For GaAs (zinc blende) I look for the thickness of a film with (110) faces that brings the minimum direct gap to 1.9 eV, give or take 0.1 eV, using MS2 in GPAW. Before these calculations I had relaxed all crystal structures with PBE. Runs are possible at 4.1, 10.2, 16.3 and 22.4 Å only, so I have to work with those points.

The first setting I try is 22.4 Å. Result: 0.9 eV. With the first run at an end of the range and its value too low, only settings on one side remain. I tried 16.3 Å and got 1.0 eV.

The step went the right way but fell short. At 10.2 Å, further on, I get 1.2 eV. That moved the right way but not far enough, so I go further, to 4.1 Å. It gives 1.9 eV. The result matches the target of 1.9 eV closely enough, so I end the search.

All runs described above are listed below in the order I made them.

```
thickness (Å)  minimum direct gap (eV)
22.4                               0.9
16.3                               1.0
10.2                               1.2
4.1                                1.9
```